## Which biaxial strain in the (001) plane brings the minimum direct gap of GaAlP2 (P-4m2) to a set value?

For GaAlP2 (P-4m2), find the biaxial strain in the (001) plane that gives a minimum direct gap of 3.07 eV, to within 0.01 eV. You compute each setting with PBE0@PBE in GPAW. All calculations use geometries relaxed beforehand with PBE. For this task, you pick your runs from -1, -0.5, 0, +0.5 and +1 % and from nothing else.

Run one uses 0 % and returns 3.02 eV. Too low, and with only one point you cannot tell the direction. The next run, at −1 %, gives 3.07 eV. That meets the target within the tolerance. The search ends here, after two runs.